Among 12 crystals that contain niobium, the one with a formation energy of −1.0205 eV/atom, within 0.0800 eV/atom, was sought. The formation energy was calculated for one candidate at a time at the PBEsol level with VASP. Earlier calculations provide the volume per atom for every candidate. These values are given below.

| candidate | structure | volume per atom (Å³) |
|---|---|---|
| ScNbSi2Te8 | Cm | 27.1 |
| Na2Li2ScNbN4 | Pm | 11.7 |
| TiTa3Nb4C4 | P3m1 | 13.6 |
| Hf4NbCrN6 | P-3m1 | 10.7 |
| HfNbSi2 | Pmmm | 16.2 |
| NbCo2Mo | P4mm | 13.3 |
| NbPtRu2 | P4/mmm | 14.5 |
| Ca2NbSnO6 | P4/mmm | 12.9 |
| RbNbO3 | Amm2 | 13.4 |
| NbPtSiP | P4/nmm | 15.0 |
| GdNbSe4 | C2/c | 24.1 |
| Nb3V2N5 | I4/mmm | 9.8 |

Among crystals that contain niobium, a larger volume per atom has been found in earlier results to go mostly with a higher formation energy, and the selection was guided accordingly.

1. The first candidate was Ca2NbSnO6, for which a formation energy of −2.4955 eV/atom was obtained.
2. The value being below the target, the next candidate was ScNbSi2Te8, which has a larger volume per atom (27.1 Å³). It gave −0.3728 eV/atom.
3. According to a linear estimate, the target corresponded to a volume per atom of about 22.8 Å³. The next candidate was GdNbSe4 (24.1 Å³), which gave −1.1138 eV/atom.

The search did not yield the wanted crystal. According to the rule followed and the results collected, its volume per atom should lie between 24.1 Å³ and 27.1 Å³. No candidate that remains untried has a volume per atom in this interval. The closest result was obtained for GdNbSe4, for which −1.1138 eV/atom was computed.